### Screening crystals of three elements for a target Debye temperature

This search covers 11 crystals of three elements. The target Debye temperature is 198 K, with a tolerance of 20 K. One candidate at a time is calculated with PET-OMAD-S, using UPET.

The following table lists the volume per atom of the candidates. Each value is taken from earlier calculations.

```
candidate  structure  volume per atom (Å³)
In2PN          P-4m2                  20.0
Cd4SeS3        P-43m                  25.5
Ti4NbN5         Immm                   9.5
SrWSe4        I4_1/a                  28.6
TiTaSi2        P-6m2                  15.1
PtW2Si3           Cm                  14.0
HfAlPd2     P6_3/mmc                  16.5
Lu3ZrN4        Pm-3m                  12.4
MgZn5Se6        Pmm2                  23.0
CsK3I4         Pm-3m                  47.0
HfGeO4        I4_1/a                  10.2
```

Earlier results for crystals of three elements show a pattern. Those with a larger volume per atom mostly have a lower Debye temperature. This guides our choice among them.

The search begins with TiTaSi2, which gives 409 K. Since the result is too high, the next candidate has a larger volume per atom. It is Cd4SeS3, whose volume per atom is 25.5 Å³. The calculation gives 199 K. The result lies within the tolerance. So this is the crystal sought.